Which of the 12 crystals of space group Imm2 that contain phosphorus reaches a Young's modulus of 78 GPa, within 7 GPa? To answer this, LDA calculations in VASP are run for one candidate at a time. Earlier calculations give the mean nearest-neighbour distance of each candidate, as listed below.

```
candidate   mean nearest-neighbour distance (Å)
Al2Ga2InP5                                2.367
Al3PN2                                    1.963
In3AsP2                                   2.539
B3SbAsP                                   2.052
Ga3SbAsP                                  2.436
TaNbP2                                    2.504
In2BAsP2                                  2.174
Al3AsP2                                   2.369
Al4GaP5                                   2.351
Al3As2P                                   2.388
Ga3AsP2                                   2.349
Al3SbAsP                                  2.454
```

For crystals of space group Imm2 that contain phosphorus, earlier results point to a link: a larger mean nearest-neighbour distance usually comes with a lower Young's modulus. The search uses this as a guide.

First in line is In2BAsP2, whose Young's modulus is 119 GPa. Since the result is above the target, the next candidate has a larger mean nearest-neighbour distance. The choice is Ga3AsP2 (2.349 Å), which gives 130 GPa. With Ga3AsP2, the result moves away from the target, so the mean nearest-neighbour distance cannot be all that matters. The search proceeds. With the result too high, Al3SbAsP is chosen for its larger mean nearest-neighbour distance of 2.454 Å. It yields 96 GPa. Drawing a straight line through the two latest results gives a mean nearest-neighbour distance of about 2.510 Å. Among the remaining crystals, TaNbP2 (2.504 Å) is nearest, with a result of 307 GPa. Moving away from the target, the result for TaNbP2 goes against the rule of thumb, and the mean nearest-neighbour distance is evidently not all that counts. The search goes on. Since the result is above the target, the next candidate has a larger mean nearest-neighbour distance. The choice is In3AsP2 (2.539 Å), which gives 83 GPa. With this result, the crystal sought has been found.